Here I looked for the biaxial strain in its plane that gives Bi5SbTe8Se (single layer) an electron affinity of 4.38 eV, allowing a deviation of 0.03 eV. All runs used PBEsol in VASP 6.6.1. Keep in mind that we can only run the calculations at -2, -1, 0, +1 and +2 %, so the answer has to be one of those settings.

I started at 0 %, which gives 4.53 eV. That is too high, and one run alone does not tell which way to go, so the second run is at +1 %. It gives 4.68 eV. A straight line through the last two runs reaches the target at about -1.0 %. The nearest setting available is -1 %, which gives 4.38 eV. Since this is within the tolerance, the search is finished, with three runs in total.